Exercise: the biaxial strain in the (110) plane that gives Mg4VN4 (P-43m) a chosen strain normal to the plane

The strain normal to the plane of Mg4VN4 (P-43m) is to reach -0.821 %, within 0.200 %, by a suitable choice of biaxial strain in the (110) plane. Calculations with PET-OMat-S in UPET find it. The search is restricted to -2.4, -1.2, +1.2 and +2.4 %, since no other settings can be run.

Run 1, at -2.4 %, gives 1.731 %.

Because a crystal that is stretched in a plane usually gets thinner across it, a result that is too high calls for +1.2 % next. It gives -0.788 %.

This lies within the tolerance, so the search ends after two runs.